Using r2SCAN in VASP, we look for the biaxial strain in the (001) plane that brings the density of CaPd2Ge2 (I4/mmm) to 6.883 g/cm³, within 0.010 g/cm³. Calculations are available at -1.5, 0, +1.5 and +3 % and at no other settings.

The first run, at 0 %, gives 7.050 g/cm³. We know that stretching a crystal usually lowers its density. With the current value too high, this points to +3 % as the next setting, which gives 6.883 g/cm³. After two runs, we have our answer: at +3 %, the value is 6.883 g/cm³.